Out of 10 carbon-doped crystals that contain nitrogen, we look for one with a substitution energy of 5.080 eV, within 0.100 eV, and compute the substitution energy one candidate at a time with LDA in VASP. We know the change in volume per atom of every candidate from earlier calculations. The table shows them.

```
candidate	crystal structure	defect	change in volume (%)
WMo3N4	P-6m2	C-doped, cell of 32 atoms	0.2
Mg2SiGeN4	Pc	C-doped, cell of 32 atoms	1.2
AlGaB2N4	P3m1	C-doped, cell of 32 atoms	0.4
InN	wurtzite	C-doped, cell of 36 atoms	0.4
AlInSbN	R3m	C-doped, cell of 28 atoms	-0.3
MgSiN2	Pna2_1	C-doped, cell of 32 atoms	1.3
ZnGeN2	R3m	C-doped, cell of 28 atoms	-0.2
BN	wurtzite	C-doped, cell of 36 atoms	0.8
Ga3AlN4	P3m1	C-doped, cell of 32 atoms	1.0
GaAlN2	P-4m2	C-doped, cell of 32 atoms	0.9
```

Earlier results for carbon-doped crystals that contain nitrogen show that those with a larger change in volume per atom mostly have a higher substitution energy. We use that to pick which candidate to try.

First up is C-doped GaAlN2. It comes out at 4.929 eV.

That is too low, so we pick a crystal with a larger change in volume per atom: C-doped Ga3AlN4, at 1.0 %, which gives 5.021 eV.

That is the one we want, so we stop the search after two runs.